# Screening crystals that contain silver for a target elastic constant C11

The question was which of 12 crystals that contain silver had an elastic constant C11 of 74 GPa, within 4 GPa. The elastic constant C11 was calculated for one candidate at a time with PET-OMat-S in UPET.

The following table lists the volume per atom of every candidate, as obtained in earlier calculations.

```
candidate      structure  volume per atom (Å³)
HfAgGe            I4/mmm                18.377
Al3Cu2Ag          P4/mmm                14.498
CdAg2Au             P3m1                18.686
AgAuSn2            P-3m1                24.124
AlCo2Ag2As          P3m1                15.291
CuAgIrRu            P4mm                14.561
AlAg           NiAs type                16.869
KAgCl2             P-3m1                26.645
Ni2AgGe          Heusler                13.287
AgAuSn2            P-6m2                23.995
Mn2GaAg4Pb          R-3m                18.358
MgAgN       half-Heusler                14.030
```

In earlier results for crystals that contain silver, those with a larger volume per atom tended to have a lower elastic constant C11. Candidates were chosen with this in mind.

1. First, CdAg2Au was taken, giving an elastic constant C11 of 107 GPa.
2. Since the value exceeded the target, the next candidate was AgAuSn2 (P-6m2), with a larger volume per atom of 23.995 Å³. Its result was 73 GPa.

With this result the crystal sought was found, and no further candidates were calculated.